## Which value of the strain along [100] under uniaxial stress brings TiO2 (P4_2/mnm) to the wanted volume per atom

My goal was a volume per atom of 10.723 Å³ for TiO2 (P4_2/mnm), within 0.005 Å³, by adjusting the strain along [100] under uniaxial stress. I did the calculations in Quantum ESPRESSO at the PBE level. Runs are possible only at -1, 0, +1 and +2 %.

My first run, at 0 %, gave 10.668 Å³. The value so far was too low. Since stretching a crystal usually gives it more volume, I knew which side to go to, and the next run at +1 % gave 10.698 Å³. A linear estimate from the two latest runs gives about +1.8 %. The nearest available setting is +2 %, and there the result was 10.726 Å³. That falls within the tolerance, so I did not need further runs. It took three runs in all.